This search concerned the biaxial strain in the (0001) plane needed for MgZnSe2 (P6_3mc) to reach a volume per atom of 24.95 Å³, within 0.06 Å³. The volume per atom was calculated with PET-MAD-S 1.6, using UPET. Runs were possible at 0, +1.2, +2.4 and +3.6 % and at no intermediate or further settings.

A first run was made at 0 % and gave 24.53 Å³. The value so far was too low. Since stretching a crystal usually gives it more volume, the next run used +1.2 %, which gave 24.92 Å³. Since this fell within the tolerance, the search stopped after two runs.